Finding a wanted c-axis product of resistivity and mean free path among crystals of two elements

This section looks for a c-axis product of resistivity and mean free path of 12.5 ×10⁻¹⁶ Ω m² among 14 crystals of two elements, with a tolerance of 0.7 ×10⁻¹⁶ Ω m². Calculations use PBEsol in VASP 6.6.1 and are done one by one. Earlier calculations give the volume per atom for each candidate. These values are listed below.

```
candidate       volume per atom (Å³)
Cu3Ag (I4/mmm)                12.734
NbP (WC type)                 15.573
CoSn2 (I4/mcm)                17.736
W4Mo (R-3m)                   15.657
AgPd3 (I4/mmm)                15.009
NbW3 (P4/mmm)                 16.064
ZrS (P4/nmm)                  17.310
ZrAl3 (I4/mmm)                17.071
Pt3Ir (P-6m2)                 14.873
GaAg (WC type)                16.532
AlAu2 (I4/mcm)                17.570
NbRh (P4/mmm)                 15.307
LiCu (P4/mmm)                 12.332
CaGa2 (R-3m)                  23.779
```

The choice is guided by earlier results for crystals of two elements. In these, the c-axis product of resistivity and mean free path is mostly larger where the volume per atom is larger.

1. We start with NbRh, which gives 5.5 ×10⁻¹⁶ Ω m².
2. Too low. Next is CoSn2, whose volume per atom is larger at 17.736 Å³. The result is 19.8 ×10⁻¹⁶ Ω m².
3. A straight line through the last two results puts the target at a volume per atom of about 16.496 Å³. Of those left, GaAg is nearest, with 16.532 Å³. It gives 10.2 ×10⁻¹⁶ Ω m².
4. Linear estimate: a volume per atom of about 16.820 Å³. Nearest candidate left: ZrAl3, with 17.071 Å³. Result: 16.1 ×10⁻¹⁶ Ω m².

Result: none found. The search rule and the data collected place the volume per atom of the wanted crystal between 16.532 Å³ and 17.071 Å³. Every candidate not yet tried lies outside this range. The closest value was GaAg's, at 10.2 ×10⁻¹⁶ Ω m².